The density of Ca3SnO (Pm-3m) is to be brought to 3.647 g/cm³, within 0.008 g/cm³. The required biaxial strain in the (001) plane is found by runs with PBE, done in GPAW 26.7.0. Only the settings -1.5, -0.75, 0, +0.75 and +1.5 % are available for runs.

The search is started at +0.75 %. The result is 3.673 g/cm³. The present value is too high. The side to search is set by a known relation: stretching a crystal usually lowers its density. Accordingly +1.5 % is used. It yields 3.633 g/cm³. Between +0.75 % and +1.5 %, no further settings are available. The target of 3.647 g/cm³ falls between their results, but neither is within the tolerance. The closer value, 3.633 g/cm³, is given by +1.5 %. By a straight line between the two results, the target would be reached at about +1.24 %.